# Selection of a crystal with a target density from crystals of four elements

Among 14 crystals of four elements, a crystal is sought whose density equals 3.453 g/cm³ to within 0.200 g/cm³. Candidates are calculated one after the other with PBE in VASP. The mean atomic mass of each candidate is already known and is listed below.

| candidate | structure | mean atomic mass (u) |
|---|---|---|
| TaNb2VO8 | P2/m | 45 |
| Sc2GaInN4 | Cmmm | 41 |
| CsScHf2O6 | Amm2 | 63 |
| Hf2SiGe3N8 | Pm | 51 |
| Li2H2SO | Pm | 11 |
| Zn2Cd3CuO6 | P3m1 | 52 |
| Ti3Pb3S2O2 | C2 | 86 |
| AlB3Sb2P2 | Pm | 46 |
| ScInCu2O4 | P-31m | 44 |
| Al2GaIn2P5 | Cm | 51 |
| KAs2HO6 | P2_1/c | 29 |
| In2CdGeO6 | P-6m2 | 51 |
| MgHfTa2O8 | C2 | 58 |
| ZrHf2VO8 | Pmm2 | 52 |

For crystals of four elements, earlier results indicate that the density is mostly higher where the mean atomic mass is higher. The choice of the next candidate follows this. The search begins with Ti3Pb3S2O2, which gives 7.093 g/cm³. This is too high, so a crystal with a lower mean atomic mass is taken next: Zn2Cd3CuO6, whose mean atomic mass is 52 u. It gives 5.982 g/cm³. The result lies above the target. Moving to a lower mean atomic mass, the next candidate is KAs2HO6, at 29 u, and it gives 3.334 g/cm³. Having reached the target after three runs, the search ends with this crystal.